## Which of the crystals that contain zinc has the required minimum direct gap

Target: a minimum direct gap of 4.411 eV, within 0.100 eV, among 10 crystals that contain zinc. Candidates were calculated one by one with r2SCAN+rVV10 in the unnamed code.

For each candidate, the volume per atom from earlier calculations is as follows:

```
candidate	volume per atom (Å³)
ZnSiPbSe4 (I-4)	28.397
MgZnO2 (R3m)	11.735
Zn5CdTe3Se3 (P3m1)	26.193
Zn5CdS6 (P3m1)	20.231
MgZn2Sn3O6 (P3m1)	15.754
MgZnO2 (R-3m)	9.430
Mg3ZnO4 (P4/mmm)	9.341
ZnPbSe2 (P6_3mc)	26.809
TiZn2PbO6 (R3)	11.117
CdZnS2 (P3m1)	22.079
```

Going by earlier results for crystals that contain zinc, candidates with a larger volume per atom should mostly have a smaller minimum direct gap, so the choice is made on that basis.

1. We began with MgZnO2 (R-3m), which gives 3.740 eV.
2. The result is below the target, so we moved to Mg3ZnO4, whose volume per atom is smaller at 9.341 Å³. It gives 4.433 eV.

This crystal matches the target of 4.411 eV, and the search stops.